## Finding the biaxial strain in the (001) plane that gives BaCaTi2O6 (P4/mmm) the wanted band gap

To find out at which biaxial strain in the (001) plane the band gap of BaCaTi2O6 (P4/mmm) equals 2.254 eV within 0.001 eV, a series of r2SCAN runs was made in VASP. Before these calculations, all structures had been relaxed with PBEsol. Runs exist for -1.5, 0, +1.5 and +3 % and for no other settings.

The search begins at +1.5 %, with a result of 2.168 eV.

That is too low, and one run doesn't show which way to go, so a second run follows at -1.5 %. It gives 2.254 eV. That is within the tolerance, so the search stops here.